**Matching a wanted effective hole mass within single layers**

The goal is a crystal with an effective hole mass of 1.19 mₑ. A deviation of up to 0.09 mₑ is accepted. There are 10 single layers to choose from. We calculate them one by one with PBE in CP2K 2026.2.

The band gap of each candidate is known from earlier calculations. The values are listed below.

| candidate | band gap (eV) |
|---|---|
| LaBiS2O | 0.90 |
| ZrTiPt2S8 | 0.66 |
| InBCO | 0.81 |
| CaHI | 3.85 |
| GaSb3Te4Se2 | 0.58 |
| CaHCl | 4.13 |
| Al4N3Cl3 | 3.01 |
| CaHBr | 4.47 |
| InBi2SbS6 | 1.04 |
| GaN | 2.11 |

Among single layers, earlier results link a larger band gap to a larger effective hole mass in most cases. This guides the search. The search begins with CaHCl, which gives an effective hole mass of 5.04 mₑ. This is too high. So a crystal with a smaller band gap is next: GaSb3Te4Se2, with a band gap of 0.58 eV. It gives 0.53 mₑ. A straight line through the last two results puts the target at a band gap of about 1.10 eV. Of the crystals left, InBi2SbS6 comes nearest, with 1.04 eV. It gives 0.92 mₑ. The result is too low. We turn to a larger band gap and choose GaN (2.11 eV). It yields 1.22 mₑ. This meets the target of 1.19 mₑ, so the search ends here.